This study addressed the share of B replaced by C required for a lattice parameter c of 5.272 Å in TaZnB4 (Pmmm), within 0.003 Å. The lattice parameter c was calculated with PET-MAD-S 1.6 using UPET. Only the settings 0, 3.12, 6.25 and 12.5 % were available for the calculations.

At 6.25 %, the initial run resulted in 5.229 Å. The value so far was too low, so a second calculation was performed at 0 % to determine the direction. This gave 5.271 Å. This met the target of 5.272 Å within the tolerance, completing the search after two runs.